Which biaxial strain in the (0001) plane brings the density of Ge4SeS7 (P3m1) to 3.921 g/cm³, within 0.006 g/cm³? PBE+D3 calculations in CP2K give the answer. Runs are possible only at 0, +1, +2 and +3 %.

The first run, at 0 %, gives 4.035 g/cm³.

Stretching a crystal usually lowers its density. With the current value too high, the next setting is +2 %, which yields 3.957 g/cm³.

A straight line through the last two runs reaches the target at about +2.9 %. The nearest available setting, +3 %, gives 3.918 g/cm³.

That is close enough to the target of 3.921 g/cm³, and the search stops after three runs.